We ask at which biaxial strain in the (001) plane the phonon-limited electron mobility at 300 K of CaSe (rock salt) reaches 62 cm²/(V s), within 1 cm²/(V s), and answer this with PBEsol calculations in Quantum ESPRESSO. For the mobility, the bands were fitted to HSE06 in VASP, and the electron–phonon couplings come from a GGA in Quantum ESPRESSO. It should be kept in mind that the calculations were restricted to -1.2, 0, +1.2 and +2.4 %.

The search opens with a run at -1.2 %, which gives 82 cm²/(V s). With the extreme setting already giving too high a value, the search can only proceed in one direction. The next run therefore uses +1.2 %, and the value it gives is 68 cm²/(V s). A linear estimate from the last two results places the target near +2.2 %. We therefore run at +2.4 %, the closest available setting, and obtain 61 cm²/(V s). The value falls within the tolerance, and the search stops here, having used three runs.